We searched among 12 films that contain magnesium for one with an ionisation energy of 5.14 eV, within 0.10 eV, calculating the ionisation energy of one candidate at a time with PBE0@PBE in GPAW. All crystal structures had been relaxed beforehand with PBEsol. The band gap of each candidate was already known from earlier calculations and is listed below.

| candidate | crystal structure | film | band gap (eV) |
|---|---|---|---|
| MgZn3O4(010) | Cm | 4.9 Å | 4.411 |
| MgSnO2(010) | P2_1/m | 7.0 Å | 3.467 |
| MgGeO3(11-20) | R-3 | 9.9 Å | 5.132 |
| Mg2CdO3(110) | I4/mmm | 4.4 Å | 3.517 |
| MgGeN2(11-20) | P3m1 | 6.4 Å | 3.059 |
| MgZn2Te2Se(100) | Imm2 | 6.4 Å | 3.250 |
| MgO(110) | rock salt | 13.4 Å | 4.452 |
| Mg3Zn2O5(001) | Immm | 15.0 Å | 3.768 |
| MgWO4(110) | I4_1/amd | 4.8 Å | 5.965 |
| MgZn4S5(100) | I-4 | 17.1 Å | 3.470 |
| Mg2ZnHg2Te5(010) | Cm | 4.5 Å | 3.380 |
| Mg3P2(11-20) | P-3m1 | 8.3 Å | 2.265 |

Among films that contain magnesium, earlier results showed that the ionisation energy was mostly higher where the band gap was larger. The search followed this trend.

1. We began with MgGeN2(11-20) and obtained 6.33 eV.
2. Since the last result was too high, a candidate with a smaller band gap was taken. For Mg3P2(11-20) (2.265 eV), 5.11 eV was obtained.

The result was within the tolerance of the target, which identified this crystal as the one sought.